**Searching crystals of space group Pa-3 for a crystal of given longitudinal speed of sound**

I looked for a crystal among 13 crystals of space group Pa-3 whose longitudinal speed of sound is 11.9 km/s to within 0.2 km/s, computing one at a time with PBEsol in Quantum ESPRESSO. The mean atomic mass is already known for each candidate:

| candidate | mean atomic mass (u) |
|---|---|
| PtAs2 | 114.97 |
| RuS2 | 55.06 |
| OsS2 | 84.78 |
| PtSb2 | 146.20 |
| OsSe2 | 116.06 |
| GeO2 | 34.88 |
| RuTe2 | 118.76 |
| CdTe2 | 122.54 |
| FeS2 | 39.99 |
| SnO2 | 50.24 |
| SiO2 | 20.03 |
| CuS2 | 42.56 |
| AuSb2 | 146.83 |

The choice uses a trend from earlier results for crystals of space group Pa-3: where the mean atomic mass is higher, the longitudinal speed of sound is mostly lower. AuSb2 goes first and gives a longitudinal speed of sound of 3.6 km/s. Fell short. Next, SiO2, whose mean atomic mass is lower at 20.03 u, gives 11.8 km/s. That is the one, so no further candidates need to be checked.